Among 13 crystals of three elements, one with a band gap of 2.37 eV, within 0.09 eV, was sought. Candidates were calculated one after another with PBE+D3(BJ), using GPAW. The calculations used structures previously relaxed with PBE.

For all candidates, the mean atomic mass was known beforehand:

| candidate | structure | mean atomic mass (u) |
|---|---|---|
| InCuSe2 | I-42d | 84 |
| Al2B3As5 | C2 | 46 |
| Hg2AsCl | P3m1 | 128 |
| CdSnTe3 | R3m | 123 |
| Hg4Te3Se | P3m1 | 158 |
| Al8SbP7 | Cm | 35 |
| AlInO3 | C2/m | 38 |
| Sb4Te3Se3 | C2/m | 111 |
| MgSiN2 | Pna2_1 | 20 |
| CaCd2As2 | P-3m1 | 83 |
| GePb2C | P3m1 | 125 |
| Al2SbP | Cm | 52 |
| Al2InN3 | P-3m1 | 35 |

Earlier results for crystals of three elements showed that those with a higher mean atomic mass mostly had a smaller band gap, and this guided the choice of candidates.

The search began with MgSiN2, which gave 4.02 eV.

The result was too high, so a crystal with a higher mean atomic mass was taken next: CaCd2As2, whose mean atomic mass is 83 u. It gave 0.20 eV.

Drawing a straight line through the previous two results pointed to a mean atomic mass of about 47 u. Among those left, Al2B3As5 (46 u) was closest. Its result was 0.99 eV.

Too low. The search moved to a lower mean atomic mass and chose Al2InN3, at 35 u, which gave 2.33 eV.

The crystal therefore met the requirement, and the search stopped here.